The task is to find the biaxial strain in the (0001) plane at which LaGaO3 (R-3c) has a band gap of 3.52 eV, allowing a deviation of 0.03 eV. To do so, we perform calculations with PBE in VASP 6.6.1. Only the settings -1.2, 0, +1.2 and +2.4 % are available for the calculations.

At 0 %, the calculated value is 3.33 eV.

So far the result is too low. To find out which direction raises it, we try +2.4 % and obtain 2.90 eV.

The last two runs define a straight line, which crosses the target at approximately −1.1 %. At the nearest available setting, −1.2 %, we obtain 3.52 eV.

Since this value is close enough to the target of 3.52 eV, the search is complete. It took three runs.

To close this part, the runs are shown once more in a single table, in the order in which they were done.

```
strain (%)  band gap (eV)
0                    3.33
2.4                  2.90
−1.2                 3.52
```